**Finding the share of S replaced by Se at which CaS (rock salt) reaches a target band gap**

Calculations with PBE in CP2K are used to find the share of S replaced by Se at which the band gap of CaS (rock salt) equals 2.503 eV to within 0.020 eV. Within this work, runs are possible at 0, 25, 50, 75 and 100 % and at no other settings.

Starting at 100 %, the calculation gives 2.271 eV.

Because the opening run already used the outermost setting and came out too low, the search could move in one direction only. The next run used 50 %, with the result 2.404 eV.

Moving on in the same direction, the next run is at 25 % and gives 2.500 eV.

With this value inside the tolerance, the search is complete after three runs.

For reference, every run discussed in this section is collected in the following table in chronological order.

| share replaced (%) | band gap (eV) |
|---|---|
| 100 | 2.271 |
| 50 | 2.404 |
| 25 | 2.500 |